Searching crystals that contain nickel for a target density

Among 11 crystals that contain nickel, one with a density of 7.44 g/cm³, within 0.10 g/cm³, is sought. Candidates are calculated one at a time with PET-OMat-S in UPET.

Known for all candidates is the mean atomic mass, listed here:

| candidate | structure | mean atomic mass (u) |
|---|---|---|
| Mn4Al4Co3NiSi4 | P-43m | 42.22 |
| AlGaNiRu | P4mm | 64.12 |
| MnNiGe | P6_3/mmc | 62.09 |
| Al4Ni3Cu2Pt | P3m1 | 60.62 |
| TiNiWMoGe8 | Pm | 80.62 |
| FeNiSiGe | P2_1 | 53.81 |
| Al4NiRhRu2 | Pmm2 | 58.96 |
| InNi2Au2 | P3m1 | 125.23 |
| Ni3Cu4 | C2/m | 61.47 |
| Ni2Pd | I4/mmm | 74.60 |
| Ni3Pd | Pmmm | 70.62 |

The choice rests on earlier results for crystals that contain nickel, in which a higher mean atomic mass mostly comes with a higher density.

Ni2Pd comes first. Its density is 10.00 g/cm³. The result is too high. Next is Mn4Al4Co3NiSi4, whose mean atomic mass is lower at 42.22 u, and it gives 6.26 g/cm³. A straight line through the last two results puts the target at a mean atomic mass of about 52.44 u. Of those left, FeNiSiGe comes nearest (53.81 u), and it gives 7.53 g/cm³. It is therefore the crystal that was sought, and no further candidates need checking.